Of 15 crystals that contain boron, the aim was to identify one with a mean nearest-neighbour distance of 2.250 Å, to within 0.040 Å. The mean nearest-neighbour distance was obtained with optB88-vdW in SIESTA 5.4.2, candidate by candidate. The table below gives the mean atomic mass of every candidate, which was known beforehand.

```
candidate,structure,mean atomic mass (u)
BaAl2B2O7,R32,27.1
BN,wurtzite,12.4
Pt2B,Pnnm,133.7
InBPN,P3m1,42.7
BN,Fmm2,12.4
HfRuB,P-62m,96.8
AlBN2,P-6m2,16.5
AlIn2B3As6,Cm,61.5
BP,P6_3/mmc,20.9
Al5BN6,P31m,19.1
AlGa2In2BAs6,Cm,71.4
BPO4,P3_121,17.6
BP,zinc blende,20.9
AlB5N6,P31m,13.8
AlB3N4,Imm2,14.4
```

Previous results for crystals that contain boron indicated that the mean atomic mass and the mean nearest-neighbour distance mostly rose together, with a higher mean atomic mass usually meaning a larger mean nearest-neighbour distance. This informed the selection. Starting with BaAl2B2O7, the mean nearest-neighbour distance was found to be 1.577 Å. The result was too low. A candidate with a higher mean atomic mass was therefore chosen, HfRuB at 96.8 u, and it gave 2.416 Å. A straight line through the last two results placed the target at a mean atomic mass of about 83.0 u. Of the remaining candidates, AlGa2In2BAs6 came nearest, with 71.4 u, and gave 2.403 Å. To bring the value down, the search moved to a lower mean atomic mass: AlIn2B3As6, with 61.5 u, gave 2.234 Å. The search therefore ended with this crystal, which came within the tolerance of the target.